Which of 10 crystals of the WC type has a net spin moment per atom of 0.574 μB, within 0.040 μB? The net spin moment per atom is calculated for one candidate at a time, with r2SCAN in VASP. The crystal structures had been relaxed with PBEsol before these calculations.

Listed below, for each candidate, is the density of states near the Fermi level as obtained in earlier calculations.

```
candidate	DOS within 0.2 eV of the Fermi level (states/eV per atom)
NiPd	1.4
HfV	1.2
CoMo	1.0
CoAg	0.5
CoRh	0.8
CuRh	1.0
FePt	0.8
TaCo	0.9
NiPt	1.2
CoPt	0.9
```

Among crystals of the WC type, a higher density of states near the Fermi level has mostly been found together with a smaller net spin moment per atom in earlier results, and the selection was guided accordingly.

The search begins with CoPt, which gives 1.148 μB. The last value lies above the target. Moving to a higher density of states near the Fermi level, HfV (1.2 states/eV per atom) is calculated, and 0.729 μB is obtained. The straight line through the two latest results indicates a density of states near the Fermi level of about 1.3 states/eV per atom. Among those left, NiPd, at 1.4 states/eV per atom, is nearest. It yields 0.604 μB. The target of 0.574 μB is matched within the tolerance by this crystal, and the search was closed after three runs.